Calculations with PBE in GPAW 26.7.0 are used to locate the strain along [010] under uniaxial stress at which the uniaxial stress of CsGaS2 (C2/c) equals 0.07 GPa to within 0.01 GPa. Runs are available only at -1, -0.5, +0.5 and +1 %.

A first calculation at -0.5 % yields -0.07 GPa.

The last result is too low. Given that more stretching needs more tensile stress, the search continues with +1 %. The result there is 0.14 GPa.

A straight line through the last two runs reaches the target at about +0.50 %. The nearest available setting, +0.5 %, gives 0.07 GPa.

The result matches the target of 0.07 GPa within the tolerance, so the search stops after three runs.